The aim of this part of the work was to locate the pressure for which the mean nearest-neighbour distance of WTeS (P-6m2) equals 2.5606 Å within a tolerance of 0.0010 Å. The calculations were carried out with PBE+D3(BJ) in VASP 6.6.1. Since runs are possible only at 0, 1.5, 3 and 6 GPa, the answer is restricted to these values.

We began at 0 GPa, where the calculation yields 2.5724 Å. It is known that pressure usually brings the atoms closer together. As the current result was too high, this pointed to 3 GPa as the next setting, and the run there gave 2.5612 Å. With 2.5612 Å at 3 GPa, the target is met, and the search was completed in two runs.